To find which of 11 crystals that contain oxygen has a shear modulus of 90.5 GPa within 3.0 GPa, we run MACE-MPA-0 calculations in MACE 0.3.16, one candidate at a time.

From earlier calculations, we have the following values of formation energy for the candidates.

<table>
<tr><th>candidate</th><th>formation energy (eV/atom)</th></tr>
<tr><td>Zr2HfNb2O10 (R-3m)</td><td>-3.09</td></tr>
<tr><td>BaSrCuO3 (C2/m)</td><td>-2.13</td></tr>
<tr><td>AuPO2 (R-3m)</td><td>-0.45</td></tr>
<tr><td>BaSrI2O (Ima2)</td><td>-2.32</td></tr>
<tr><td>Ge2SnO6 (C2)</td><td>-1.70</td></tr>
<tr><td>Bi6Sb2AsPCl2O8 (P1)</td><td>-1.05</td></tr>
<tr><td>Al2Cd3SnO8 (Cm)</td><td>-1.96</td></tr>
<tr><td>CaAl2PbO6 (P4/mmm)</td><td>-2.36</td></tr>
<tr><td>Al3InO6 (R32)</td><td>-2.75</td></tr>
<tr><td>Na12CuAgAu2O8 (Amm2)</td><td>-1.18</td></tr>
<tr><td>ZrHfNb2O8 (P2/m)</td><td>-2.99</td></tr>
</table>

Among crystals that contain oxygen, earlier results indicate that the formation energy and the shear modulus tend to move in opposite directions. This is used to guide the choice.

Starting with CaAl2PbO6, the calculation gives 61.1 GPa.

That is too low, so we turn to a crystal with a lower formation energy: Zr2HfNb2O10, whose formation energy is -3.09 eV/atom. It gives 89.8 GPa.

This crystal fits the target of 90.5 GPa, which ends the search.